## Pressure as a control on the lattice parameter a of Ta3VSe10 (Amm2)

At which pressure would the lattice parameter a of Ta3VSe10 (Amm2) come to 8.4728 Å, within 0.0080 Å? We answered this with PET-OMat-S+D3(BJ) runs in UPET 0.3.1. Only the settings 0, 0.5, 1 and 1.5 GPa were accessible to the calculations.

The search began at 0 GPa, with a result of 8.5883 Å.

The value was too high. Since pressure usually shortens the lattice parameters, the next run used 1 GPa, which gave 8.4768 Å. This met the target of 8.4728 Å within the tolerance after two runs in total.